The goal is the thickness of a film with (110) faces that brings the work function of ScAg2 (I4/mmm) to 3.81 eV, with a tolerance of 0.01 eV. The runs use r2SCAN in the unnamed plane-wave code. All calculations use structures relaxed beforehand with PBE. We can run calculations only at 5, 7.6, 10.1 and 12.6 Å.

A first run at 12.6 Å returns 4.10 eV. Because the first run already sits at an extreme setting and its value is too high, the search can only move in one direction. The next run takes 7.6 Å and yields 4.04 eV. We keep the direction and extend the step to 5 Å. The result is 3.81 eV. The result matches the target of 3.81 eV within the tolerance, and the search stops after three runs.